### Search over pressure for a specified maximum zone-centre phonon frequency without LO shift of RuSi (CsCl type)

This memo sets out a search for the pressure giving RuSi (CsCl type) a maximum zone-centre phonon frequency without LO shift of 254.48 cm⁻¹ within 2.00 cm⁻¹, using r2SCAN calculations in VASP. Only the settings 0, 3, 6 and 12 GPa are available for calculation.

The first run, at 0 GPa, gives 237.35 cm⁻¹. Starting from an extreme setting produced a value that is too low, so every remaining candidate lies on the opposite side. Running 3 GPa next yields 246.56 cm⁻¹. The last two runs, joined by a straight line, point to about 5.6 GPa. The run at 6 GPa, the nearest available, gives 255.28 cm⁻¹. The value falls within tolerance, which concludes the search after three runs.